Goal: a mean nearest-neighbour distance of 1.8898 Å (within 0.0010 Å) for HfTi2SiO8 (Pmmm), to be reached by adjusting the pressure. All runs used PBEsol in VASP. Only the settings 0, 2.5, 5 and 7.5 GPa were available for runs.

The first run, at 0 GPa, gave 1.9038 Å. Result too high. Because pressure usually brings the atoms closer together, the search moved to 2.5 GPa, which returned 1.8962 Å. From a straight line through the last two points, the target lay at about 4.6 GPa. At 5 GPa, the nearest available setting, the result was 1.8891 Å. The result lay within the tolerance, so the search stopped there.

Runs, in the order made:

```
pressure (GPa)  mean nearest-neighbour distance (Å)
0                                            1.9038
2.5                                          1.8962
5                                            1.8891
```